This search asks which of 12 crystals of space group R-3m that contain ruthenium has a density of states near the Fermi level of 0.25 states/eV per atom, within 0.04 states/eV per atom. We calculate the density of states near the Fermi level with PBE in VASP 6.6.1, one candidate at a time. The mean atomic mass is available in advance for every candidate and appears in the table below.

```
candidate   mean atomic mass (u)
Al4Ni2AgRu                    54
FeRu                          78
Ru3Mo2                        99
RuMo                          99
Al4CoNiRu2                    53
Al4NiRu                       45
Nb3Ru2N5                      55
TiNbAl2Ru4                    75
Al4NiPtRu2                    70
Al4AgPtRu2                    77
LuRuS2                        85
Nb2Ru3                        98
```

Among crystals of space group R-3m that contain ruthenium, a higher mean atomic mass mostly goes with a higher density of states near the Fermi level, according to earlier results. The search uses this to pick candidates.

We start with RuMo, whose density of states near the Fermi level comes out as 1.05 states/eV per atom. Too high, so we choose Nb3Ru2N5, whose mean atomic mass is lower at 55 u. Its result is 0.34 states/eV per atom. To bring the value down, the next candidate is Al4CoNiRu2, with a lower mean atomic mass of 53 u. It gives 0.22 states/eV per atom. That matches the target of 0.25 states/eV per atom within the tolerance, and the search ends after three runs.